**Worked solution: a target longitudinal speed of sound among crystals that contain cobalt**

I want to find, among 13 crystals that contain cobalt, one with a longitudinal speed of sound of 5.20 km/s within 0.05 km/s. Each candidate is calculated separately with EAM in LAMMPS. Below is the mean atomic mass of every candidate, known before the search.

```
candidate      structure  mean atomic mass (u)
CoNi2Cu            I-4m2                 59.97
CoNi2PdPt             Pm                 95.56
Co5NiCu2          P4/mmm                 60.06
AlCoAg              P3m1                 64.59
AlFe2Co3           P-3m1                 52.58
Co3Ni2Cu3           P2/m                 60.60
Co3NiPd4            R-3m                 82.65
FeCo                Cmmm                 57.39
Fe2Co3Ag3           P4mm                 76.51
FeCo2Pt             Pmmm                 92.20
FeCoNiPd            P2/m                 69.97
Fe6CoNi2Pd2Pt         Cm                 76.61
Co2PdPt             Cmmm                104.84
```

Among crystals that contain cobalt, a higher mean atomic mass has mostly gone with a lower longitudinal speed of sound in earlier results, and this guides my choice. I begin with AlFe2Co3 and get a longitudinal speed of sound of 5.84 km/s. To bring the value down I need a higher mean atomic mass, so I calculate Fe6CoNi2Pd2Pt (76.61 u) and find 4.51 km/s. Linear estimate: a mean atomic mass of about 64.14 u. Among the remaining crystals AlCoAg is closest, with 64.59 u, and I find 5.21 km/s. That matches the target of 5.20 km/s within the tolerance, so I stop here.